The aim was to find the biaxial strain in the (001) plane at which the strain normal to the plane of LaRh2As2 (P4/nmm) reached -1.7 %, within 0.2 %. This was determined by calculations with PET-OMAD-S in UPET. The runs were restricted to the following settings: -1.5, -0.75, +0.75 and +1.5 %.

The first run, at -0.75 %, gave 0.8 %. The value so far was too high. Since a crystal that is stretched in a plane usually gets thinner across it, the next run used +0.75 %, which gave -0.9 %.

A linear estimate from the last two runs gave about +1.46 %, and the calculation was therefore made at +1.5 %, the nearest setting, yielding -1.8 %. The target of -1.7 % was thereby met within the tolerance, and the search ended after three runs.